Using mBJ in VASP 6.6.1, we look through 8 crystals that contain cadmium one by one for a band gap of 1.879 eV, within 0.100 eV. Before these calculations, all structures had been relaxed using PBEsol. We already have the mean atomic mass for all the candidates. It is given in the table below.

\begin{tabular}{lr}
\hline
candidate & mean atomic mass (u) \\
\hline
CdS (zinc blende) & 72 \\
MgZnCd4Te6 (Cm) & 109 \\
MgCd3S4 (R3m) & 61 \\
Mg2ZnCdO4 (P4mm) & 36 \\
CdCu2SnSe4 (I-42m) & 84 \\
MgCdC2O6 (R-3) & 26 \\
ZnBe6CdO8 (Imm2) & 22 \\
HfCd2SnO6 (P4/m) & 62 \\
\hline
\end{tabular}

The choice is guided by earlier results for crystals that contain cadmium, in which candidates with a higher mean atomic mass mostly have a smaller band gap.

We start with CdCu2SnSe4, which gives 0.272 eV. Since the value is too low, a crystal with a lower mean atomic mass comes next. That is HfCd2SnO6, at 62 u, and it yields 3.070 eV. The last two results, taken on a straight line, reach the target at a mean atomic mass of approximately 71 u. The candidate closest to this value is CdS (72 u), for which the result is 2.644 eV. The search has ended without a match. Going by the results so far and the rule that guided the search, the crystal we are after should have a mean atomic mass between 72 u and 84 u, but none of the untried candidates falls in that range. The nearest result was for CdS, at 2.644 eV.